**Finding a prescribed net spin moment per atom within crystals of three elements**

Using PBEsol in Quantum ESPRESSO 7.5, we calculate the net spin moment per atom of one candidate after another from 11 crystals of three elements until one comes within 0.04 μB of 0.38 μB.

For each candidate, the mean nearest-neighbour distance is already known from previous calculations. These values are collected below.

| candidate | structure | mean nearest-neighbour distance (Å) |
|---|---|---|
| MnCoAs | P4/nmm | 2.36 |
| CoNi2Ru | P-6m2 | 2.47 |
| Fe2CoPt5 | P4/mmm | 2.67 |
| FeCN2 | P-6m2 | 1.45 |
| MgMnO2 | R-3m | 2.14 |
| SrFeO2 | P4/mmm | 2.09 |
| Fe2GeC4 | spinel | 1.92 |
| Co2Rh2Ru | I4/mmm | 2.53 |
| Hf3VN4 | Pmmm | 2.19 |
| V3Sb2Se3 | P-62m | 2.55 |
| Fe2NiPt | P4/mmm | 2.57 |

Among crystals of three elements, a larger mean nearest-neighbour distance has mostly gone together with a larger net spin moment per atom in earlier results, and this is used to choose among the candidates. First, SrFeO2 is calculated, giving 0.74 μB. As the result lies above the target, the next choice is Fe2GeC4, with a smaller mean nearest-neighbour distance of 1.92 Å. It gives 0.37 μB. That matches the target, 0.38 μB, and the search ends here.